Among 12 phosphorus-doped crystals that contain oxygen, one with a substitution energy of 6.234 eV, within 0.300 eV, is sought. The substitution energy is obtained with PBEsol in the unnamed plane-wave code, one candidate per run. For each candidate, the change in volume per atom from earlier calculations is given below.

```
candidate  crystal structure                     defect  change in volume (%)
TiV3O8                  Cmmm  P-doped, cell of 24 atoms                 12.13
LiTaO3                   R3c  P-doped, cell of 40 atoms                  3.84
Ba2LaNbO6               C2/m  P-doped, cell of 40 atoms                  3.20
Ba3ZnN2O              P4/mmm  P-doped, cell of 28 atoms                  3.93
Sr3V2O8                 R-3m  P-doped, cell of 52 atoms                  3.78
ZnGeO3                  Pnma  P-doped, cell of 40 atoms                  4.32
LaCO                    C2/m  P-doped, cell of 24 atoms                  2.18
Y2Ti2O7                Fd-3m  P-doped, cell of 44 atoms                  4.71
BaAl2O4               P6_322  P-doped, cell of 42 atoms                  5.62
PaSO            half-Heusler  P-doped, cell of 24 atoms                  0.39
VTlO3                   Pbcm  P-doped, cell of 40 atoms                  2.09
IrO2                P4_2/mnm  P-doped, cell of 24 atoms                 -3.28
```

In earlier results for phosphorus-doped crystals that contain oxygen, the change in volume per atom and the substitution energy mostly rise together: a larger change in volume per atom comes with a higher substitution energy. This is used to select candidates.

1. For the first candidate, P-doped LaCO, the substitution energy comes out as 1.027 eV.
2. Below target. Next is P-doped BaAl2O4, chosen for its larger change in volume per atom (5.62 %), with the result 6.860 eV.
3. On a linear estimate, the target corresponds to a change in volume per atom of about 5.25 %. Among the candidates not yet tried, P-doped Y2Ti2O7 is closest with 4.71 %. Its result is 7.191 eV.
4. The result for P-doped Y2Ti2O7 moved away from the target, against the rule of thumb, so change in volume per atom alone does not decide the outcome. The search continues. To bring the value down, P-doped Sr3V2O8 is calculated next, with a smaller change in volume per atom of 3.78 %. It yields 6.338 eV.

This crystal is the one that was looked for, and the search ends here.